Search among crystals of four elements for a specified maximum zone-centre phonon frequency without LO shift

Using MACE 0.3.16 with MACE-MPA-0, 13 crystals of four elements are screened one at a time for a maximum zone-centre phonon frequency without LO shift of 620.9 cm⁻¹, within 20.0 cm⁻¹.

Earlier calculations give the volume per atom for every candidate, as listed below.

```
candidate    structure  volume per atom (Å³)
Ti2Nb2MoC5        R-3m                10.730
ZrNbPb2O6         P4mm                14.672
Zr4NiPt3Ge4        R3m                19.185
Zn2GaPN4           I-4                10.911
TiPtRu3Si5        P4mm                13.248
ScAl2GaSe6          R3                22.035
Mn2Ni3Pd3N2       P4mm                12.377
Zr2Ge2SeO         P4mm                17.348
LaScAl2O6        I-42m                10.450
KMgBO3        P6_3/mmc                11.364
Ti4AlInO2        P-6m2                13.628
Hf2CoNi3Si4       C222                13.606
Nb3Co3SiGe2        P-6                14.016
```

As earlier results for crystals of four elements show, a larger volume per atom usually means a lower maximum zone-centre phonon frequency without LO shift. Candidates are chosen with this in mind.

Run 1: Nb3Co3SiGe2, with 391.3 cm⁻¹.

Too low. Moving to a smaller volume per atom, the next candidate is Zn2GaPN4 (10.911 Å³), which gives 829.9 cm⁻¹.

On a linear estimate, the target corresponds to a volume per atom of about 12.391 Å³. Running Mn2Ni3Pd3N2, the closest remaining candidate at 12.377 Å³, gives 615.3 cm⁻¹.

Since this crystal fits, the search stops after three runs.